For InAs (wurtzite), the biaxial strain in the (0001) plane is sought that gives a mean nearest-neighbour distance of 2.6496 Å to within 0.0020 Å. Each setting is evaluated with PBEsol in Quantum ESPRESSO. Runs can be carried out at -2, -1, 0, +1 and +2 %, and at no other settings.

A first calculation is made at 0 % and gives 2.6342 Å.

Given that stretching a crystal usually moves its atoms apart, and that the present value is too low, the setting +2 % follows. Its result is 2.6504 Å.

In total two runs were needed, as this result falls within the tolerance.

Between the runs, interpolation gives about +1.90 % as the setting for exactly 2.6496 Å.